We looked for a crystal among 12 films with (010) faces whose electron affinity is 2.87 eV, within 0.09 eV, calculating one candidate at a time using optB86b-vdW in VASP 6.6.1. Be aware that the structures were not relaxed with the same method. The relaxation was done earlier with PBEsol.

The band gap of each candidate is known from earlier calculations and listed below.

```
candidate     crystal structure              film  band gap (eV)
Ga2Se3(010)                  Cc            17.5 Å           1.24
Ga3InN4(010)                 Cm             8.2 Å           1.12
BaCSNCl(010)             P2_1/m             4.6 Å           4.13
GeSnTe2(010)                 Cm             8.6 Å           0.45
Ge2TeS(010)                  Cm            11.9 Å           0.71
Mg2SeS(010)                Pmmn            10.6 Å           2.11
CsHClF(010)                Ima2            10.3 Å           4.83
MgZnO2(010)              Pmc2_1             5.6 Å           2.04
Mg2SnS3(010)               Immm             5.5 Å           2.09
Ge2SiN4(010)             P2_1/m             7.6 Å           0.93
CsPbBr3(010)               Pnma             9.1 Å           3.18
SiGe3(010)                 Imm2  13.1 Å, H-capped           0.33
```

Among films with (010) faces, a larger band gap has mostly gone with a smaller electron affinity in earlier results, and the search uses this.

The search begins with SiGe3(010), which gives 4.11 eV.

Since the value is too high, the next candidate should have a larger band gap. That is Mg2SeS(010), at 2.11 eV, and it yields 3.10 eV.

The result lies above the target. We therefore moved to a larger band gap and tried BaCSNCl(010) (4.13 eV), which gives 2.43 eV.

The last two results, joined by a straight line, suggest a band gap of about 2.80 eV. The nearest candidate still available is CsPbBr3(010) at 3.18 eV. It gives 2.83 eV.

That matches the target of 2.87 eV, and the search ends with this crystal.